# Finding a crystal with a chosen density among crystals of space group P3_212

Calculations with r2SCAN in VASP 6.6.1 are used to find, among 8 crystals of space group P3_212, one whose density is 7.8 g/cm³ within 0.2 g/cm³. Candidates are taken one at a time. For every candidate, the mean atomic mass is known in advance:

```
candidate	mean atomic mass (u)
HfTaSi	129.2
TiTaSi	85.6
MoSiGe	65.6
TaSiGe	93.9
AlMoSi	50.3
WSiGe	94.9
AlMoGe	65.2
TaSiC	73.7
```

In earlier results for crystals of space group P3_212, a higher density was mostly found where the mean atomic mass was higher. This relation, limited to crystals of space group P3_212, is used to select candidates.

First, WSiGe is calculated, giving a density of 11.1 g/cm³. The value is too high. A crystal with a lower mean atomic mass is taken next, AlMoSi (50.3 u), and gives 5.9 g/cm³. The last two results, taken on a straight line, point to a mean atomic mass of about 66.6 u. Of those still untried, MoSiGe (65.6 u) lies closest, and it gives 7.7 g/cm³. The crystal sought has therefore been found, after three runs.